The search covers 10 crystals of space group R3m that contain antimony. Target: a volume per atom of 33.2 Å³, within 0.5 Å³. Each candidate is calculated in turn, with PBE in VASP.

For every candidate, the mean atomic mass is already known:

| candidate | mean atomic mass (u) |
|---|---|
| Mn2NiAuSb2 | 101.5 |
| Ga2In3Sb3As2 | 99.9 |
| In4BSb5 | 107.9 |
| AlIn6Sb4P3 | 92.6 |
| Y2Ni3SbCl | 73.0 |
| SbAs | 98.3 |
| Al2BiSb | 96.2 |
| GaIn4Sb3As2 | 104.4 |
| GaIn4Sb2As3 | 99.7 |
| In5SbAs4 | 99.6 |

Earlier results cover crystals of space group R3m that contain antimony. In these, the volume per atom is mostly larger where the mean atomic mass is higher. The search uses this as a guide.

In5SbAs4 is calculated first. It gives 31.0 Å³. This undershoots. The search turns to GaIn4Sb3As2, whose mean atomic mass is higher at 104.4 u. The result is 32.6 Å³. Fitting a straight line to the last two points gives a mean atomic mass of about 106.2 u. In4BSb5, at 107.9 u, is the nearest match left. It yields 32.9 Å³. This is the crystal sought. The search ends.